Searching crystals that contain oxygen for a given shear modulus

The question is which of 11 crystals that contain oxygen has a shear modulus of 57 GPa, within 3 GPa. The shear modulus is calculated for one candidate at a time with PBE in VASP 6.6.1. From earlier calculations, the formation energy of each candidate is already known:

```
candidate             formation energy (eV/atom)
AlInO3 (R32)                               −2.20
GeO2 (P4_12_12)                            −1.61
Ti2GaCuO6 (R3)                             −2.27
CeZr3O8 (Pm-3m)                            −3.38
Ag4SO (P-43m)                              −0.10
CaSnSO2 (P4/mmm)                           −1.53
BaCaTi4Pb2O12 (Amm2)                       −2.74
LaLuSO2 (P3m1)                             −2.78
Na2TaNbO6 (Fm-3m)                          −2.59
CsLiTeO4 (I-4)                             −1.48
MgZn3Cd2O6 (C222)                          −1.47
```

To choose the next candidate, it helps that for crystals that contain oxygen a higher formation energy has mostly gone with a lower shear modulus in earlier results.

For the first calculation I took CeZr3O8. The result is 92 GPa.

Since the result is too high, I moved to a crystal with a higher formation energy, namely Na2TaNbO6 (−2.59 eV/atom), which gives 107 GPa.

Na2TaNbO6 does not follow the rule of thumb: its result is further from the target. So other factors besides the formation energy play a role. Since the result is too high, I moved to a crystal with a higher formation energy, namely MgZn3Cd2O6 (−1.47 eV/atom), which gives 32 GPa.

A linear estimate based on the last two results points to a formation energy of around −1.84 eV/atom. I took GeO2, whose formation energy of −1.61 eV/atom is closest, and got 24 GPa.

The result for GeO2 moved away from the target, against the rule of thumb, so the formation energy is not the only thing that matters here. Since the result is too low, I moved to a crystal with a lower formation energy, namely Ti2GaCuO6 (−2.27 eV/atom), which gives 58 GPa.

This crystal matches the target within tolerance, which ends the search.